### Tuning the volume per atom of ReWMo2S8 (P3m1) by biaxial strain in the (0001) plane

At which biaxial strain in the (0001) plane does the volume per atom of ReWMo2S8 (P3m1) come to 17.301 Å³, within 0.030 Å³? We answer this with calculations using PBE+D3(BJ) in GPAW 26.7.0. Calculations were possible only at -1, -0.5, 0, +0.5 and +1 %.

At 0 %, the first calculation gives 17.179 Å³. The value so far is too low. Since stretching a crystal usually gives it more volume, the next setting should lie on the side that corrects this, so we try +1 %, which gives 17.449 Å³. The straight line through the last two points meets the target at roughly +0.45 %. At +0.5 %, the closest available setting, the result is 17.311 Å³. That is close enough to the target of 17.301 Å³, and the search stops after three runs.